### Selecting from crystals of three elements a crystal with a chosen effective electron mass

We now seek, among 12 crystals of three elements, a crystal with an effective electron mass of 0.30 mₑ, allowing 0.02 mₑ. The effective electron mass is obtained with r2SCAN in the unnamed plane-wave code for one candidate after another.

The table below lists the minimum direct gap of each candidate, as known from earlier calculations.

| candidate | structure | minimum direct gap (eV) |
|---|---|---|
| Si4GeC5 | P3m1 | 3.27 |
| CaIn2O4 | spinel | 2.64 |
| GaI3O9 | P6_3 | 4.01 |
| Na2HCl | R-3m | 4.70 |
| KCdF3 | cubic perovskite | 5.69 |
| LiAuTe | Fddd | 2.03 |
| Ge2SiN4 | Cc | 3.28 |
| Zn2HgS3 | I2_12_12_1 | 1.10 |
| Ag3PS4 | I-42m | 1.72 |
| Sc3InN4 | R-3m | 2.03 |
| AlBiO3 | I4/mcm | 2.18 |
| ScIn3N4 | P3m1 | 0.88 |

Among crystals of three elements, a larger minimum direct gap has mostly gone together with a larger effective electron mass in earlier results, and the search makes use of this.

1. The first candidate is Zn2HgS3, whose effective electron mass comes out as 0.13 mₑ.
2. This is too low, so the next candidate should have a larger minimum direct gap: AlBiO3, with a minimum direct gap of 2.18 eV. It gives 0.24 mₑ.
3. A linear estimate from the last two results places the target near a minimum direct gap of 2.77 eV. The closest candidate left is CaIn2O4, with 2.64 eV. It yields 0.32 mₑ.

Its result lies within the tolerance of the target, so this is the crystal sought, found after three runs.